Y2Sc3N5 (C2/m): finding the biaxial strain in the (001) plane that gives a chosen in-plane stress

Which biaxial strain in the (001) plane brings the in-plane stress of Y2Sc3N5 (C2/m) to 4.7 GPa, within 0.6 GPa? Calculations with PBEsol, carried out in VASP, settle this. The settings open to calculation are -1.5, -0.75, +0.75 and +1.5 %.

The search starts at +1.5 %, where the value is 6.0 GPa.

At this stage the value is too high. Because more stretching needs more tensile stress, the search moves to +0.75 %. The result is 3.1 GPa. Between the neighbouring settings +0.75 % and +1.5 %, the result passes the target of 4.7 GPa. Neither setting comes within the tolerance. The closest value belongs to +1.5 % and is 6.0 GPa. An estimate by straight-line interpolation gives about +1.16 % for the target.